This search looked for the strain along a shortest lattice vector under uniaxial stress that brought the mean nearest-neighbour distance of AlSe (single layer) to 2.464 Å, within 0.001 Å, using r2SCAN calculations in GPAW 26.7.0. The calculations could be set up only at the following settings: -0.75, 0, +0.75 and +1.5 %.

The first calculation was done at 0 % and gave 2.455 Å. The value so far was too low. Since stretching a crystal usually moves its atoms apart, the next run used +0.75 %, which gave 2.459 Å. A straight line through the last two runs reached the target at about +1.69 %. The nearest available setting was +1.5 %, which gave 2.464 Å. This met the target within the tolerance. In all, three runs were made.